Ba2MgI2Cl4 (I4/mmm): finding the pressure that gives the wanted change in volume per atom

Goal for Ba2MgI2Cl4 (I4/mmm): find the pressure that gives a change in volume per atom of −5.8 %, to within 0.3 %. Runs are done in VASP at the PBEsol level. Runs can be done only at 0.5, 1, 1.5 and 2 GPa.

The first setting tried is 1 GPa, which gives −4.1 %. Too high so far, and one run does not show which way to go. A second run at 2 GPa gives −7.3 %. Drawing a straight line through the two latest results points to roughly 1.53 GPa. At 1.5 GPa, the nearest setting, the value is −5.8 %. This meets the target of −5.8 %. Search ends.

Below are the runs, in the order they were done.

| pressure (GPa) | change in volume (%) |
|---|---|
| 1 | −4.1 |
| 2 | −7.3 |
| 1.5 | −5.8 |